## Screening films with (110) faces by their ionisation energy

We want a crystal with an ionisation energy of 5.31 eV, give or take 0.04 eV, from a set of 13 films with (110) faces. Each candidate gets its own LDA calculation in CP2K.

Earlier calculations give the mean nearest-neighbour distance for each candidate:

```
candidate         crystal structure                    film  mean nearest-neighbour distance (Å)
BAs(110)                zinc blende                   8.5 Å                                2.013
InBi(110)               zinc blende                  11.8 Å                                2.864
GaSb(110)               zinc blende                  13.0 Å                                2.612
MgO(110)                zinc blende                   8.0 Å                                1.920
SnSe(110)                 rock salt                   8.4 Å                                2.741
Mg2ZnSnO4(110)                    –  8 Å, Sn at the surface                                2.094
Ga2Cu2Te3Se(110)                  –  8 Å, Se at the surface                                2.450
PbSnS2(110)                  P4/mmm                   8.8 Å                                2.769
ZnTe(110)               zinc blende                   4.3 Å                                2.539
Mn2As2O7(110)                  C2/m                   5.2 Å                                1.756
GaP(110)                zinc blende                  15.6 Å                                2.325
MgZnO2(110)                       –  8 Å, Zn at the surface                                2.096
Zn2Ge2As3P(110)                   –   8 Å, P at the surface                                2.340
```

In earlier results for films with (110) faces, the ionisation energy was mostly lower where the mean nearest-neighbour distance was larger. This helps decide which candidate to try.

First up is SnSe(110), with an ionisation energy of 4.74 eV. That is too low, so next is a crystal with a smaller mean nearest-neighbour distance. This is Zn2Ge2As3P(110), at 2.340 Å, and it gives 5.13 eV. Drawing a straight line through the last two results, the target should lie near a mean nearest-neighbour distance of 2.155 Å. The closest remaining candidate is MgZnO2(110) (2.096 Å), which gave 4.78 eV. This time the mean nearest-neighbour distance misled, and the result for MgZnO2(110) moved away from the target. The search goes on. Since the result is too low, we turn to Mn2As2O7(110), which has a smaller mean nearest-neighbour distance (1.756 Å). It gives 5.87 eV. By a linear estimate, the target needs a mean nearest-neighbour distance of about 1.931 Å. Among the remaining crystals, MgO(110) is closest at 1.920 Å. Its result is 5.44 eV. The linear estimate is a mean nearest-neighbour distance of about 1.970 Å. BAs(110), whose mean nearest-neighbour distance is 2.013 Å, comes nearest and gives 5.33 eV. This is the crystal we were looking for, so the search stops here.